## Finding a target longitudinal speed of sound among crystals of four elements

Sought here is a crystal among 13 crystals of four elements with a longitudinal speed of sound of 5.715 km/s, within 0.100 km/s. Values come from r2SCAN in the unnamed code, one candidate at a time. For guidance, the known mean atomic mass of each candidate appears in the following table.

| candidate | mean atomic mass (u) |
|---|---|
| AlGaInAs3 (P6_3mc) | 72.72 |
| ZnAg2SnS4 (I-4) | 66.01 |
| Ba2GaOsO6 (Fm-3m) | 63.06 |
| Y3Sc2InSb6 (P3m1) | 100.17 |
| Ti2TaNbC4 (P4/mmm) | 52.20 |
| WMoPb2O8 (I-4) | 68.52 |
| Cs2TaNbO6 (P4/mmm) | 63.57 |
| CaMg2Hg3O6 (C2/m) | 65.54 |
| Al2In2AsP3 (Cmm2) | 56.43 |
| Zn2CdHgS4 (P3m1) | 71.50 |
| In4SbAsP2 (Cm) | 89.74 |
| V4Fe4Bi3Sb (P-43m) | 97.99 |
| MgSiSbAs (I2_12_12_1) | 62.27 |

For crystals of four elements, a higher mean atomic mass has mostly gone with a lower longitudinal speed of sound in earlier results. The choice is guided by that.

First up: MgSiSbAs, with a longitudinal speed of sound of 4.837 km/s. With the value too low, Ti2TaNbC4 is tried next for its lower mean atomic mass of 52.20 u. Result: 8.558 km/s. Since the result exceeds the target, Al2In2AsP3 follows, with a higher mean atomic mass of 56.43 u, and yields 5.704 km/s. With a result matching 5.715 km/s, this crystal is the one looked for. It took three runs.